Search among crystals with the zinc-blende structure for a set minimum direct gap

There are 14 crystals with the zinc-blende structure. We need one with a minimum direct gap of 3.758 eV within 0.200 eV. Each candidate is run separately with PBE in FLEUR MaX-R8.1. Structures were not relaxed in these runs. They had been relaxed earlier with PBEsol. The mean atomic mass of each candidate is already known:

| candidate | mean atomic mass (u) |
|---|---|
| MgO | 20.2 |
| PbSe | 143.1 |
| CdSe | 95.7 |
| BeTe | 68.3 |
| BeO | 12.5 |
| CdTe | 120.0 |
| ZnS | 48.7 |
| AgCl | 71.7 |
| ZnSe | 72.2 |
| ScN | 29.5 |
| MgSe | 51.6 |
| SiC | 20.0 |
| BeSe | 44.0 |
| CdS | 72.2 |

For crystals with the zinc-blende structure, earlier results show a trend: those with a higher mean atomic mass mostly have a smaller minimum direct gap. The search uses this.

Start: PbSe, with a minimum direct gap of 1.111 eV. The result is below target. We move to a lower mean atomic mass and pick CdSe (95.7 u). Result: 0.600 eV. The run on CdSe did not follow the mean atomic mass trend. The result moved away from the target. The search goes on. With the result below the target, we turn to a lower mean atomic mass. The candidate ScN has a mean atomic mass of 29.5 u and gives 2.428 eV. The value falls short. A crystal with a lower mean atomic mass should help. BeO, at 12.5 u, gives 7.664 eV. A linear estimate puts the target at about 25.2 u in mean atomic mass. The nearest candidate left is MgO, with 20.2 u. Result: 3.622 eV. This is the crystal that was looked for. The search ends after five runs.